Tuning the band gap of MgPbTeSe (P3m1) by pressure

This exercise finds the pressure giving MgPbTeSe (P3m1) a band gap of 0.79 eV, within 0.02 eV. All runs are PBEsol calculations in VASP 6.6.1. The choice of settings is limited to 0, 1.5, 3 and 4.5 GPa.

The first run, at 0 GPa, gives 0.92 eV.
The first result, taken at an end of the range, was too high. This leaves only one direction open. Running with 1.5 GPa gives 0.80 eV.
The result lies within the tolerance, and the target of 0.79 eV is met after two runs.